This report tracks a search for the share of Zn replaced by Cd that brings the formation energy of MgZn3O4 (Pm) to -1.54 eV/atom within 0.02 eV/atom, using PBEsol in VASP. Runs are possible only at 0, 33.3, 66.7 and 100 %.

The first result, at 33.3 %, is -1.66 eV/atom.
The value is too low. With one run the direction is unknown, so we try 100 %, which gives -1.43 eV/atom.
A straight line through the last two runs reaches the target at about 68 %. The nearest available setting, 66.7 %, gives -1.55 eV/atom.
This is close enough to the target, and the search ends after three runs.

Each run from this report appears below in the sequence in which it was made.

```
share replaced (%)  formation energy (eV/atom)
33.3                                     -1.66
100                                      -1.43
66.7                                     -1.55
```